# Finding the biaxial strain in the (100) plane at which WMo3Se6S2 (Cm) reaches a target mean nearest-neighbour distance

We want a mean nearest-neighbour distance of 2.4537 Å for WMo3Se6S2 (Cm), within 0.0020 Å. The setting to change is the biaxial strain in the (100) plane. All runs are PET-MAD-S 1.6+D3(BJ) calculations in UPET 0.3.1. The available settings are -4.5, -3, -1.5 and 0 %. Runs at any other setting are not possible.

We start at 0 %. The result is 2.4667 Å. With the value too high, and knowing that stretching a crystal usually moves its atoms apart, we choose -1.5 %. This run gives 2.4551 Å. This meets the target. The search is over after two runs.